Adjusting biaxial strain in the (10-10) plane to reach a target mean nearest-neighbour distance in AlBN2 (P3m1)

The question is: what biaxial strain in the (10-10) plane brings the mean nearest-neighbour distance of AlBN2 (P3m1) to 1.6425 Å, to within 0.0005 Å? The calculations use PBEsol in Quantum ESPRESSO. The available settings are -2.4, -1.2, 0, +1.2 and +2.4 %. Values between them cannot be run.

At 0 %, the first run gives 1.6414 Å.

The next run uses +1.2 % and gives 1.6427 Å. This choice follows from two facts: the value so far is too low, and stretching a crystal usually moves its atoms apart.

No further runs are needed, because this value is within the tolerance. In total, the search took two runs.

An interpolation between the runs places exactly 1.6425 Å at about +1.02 %.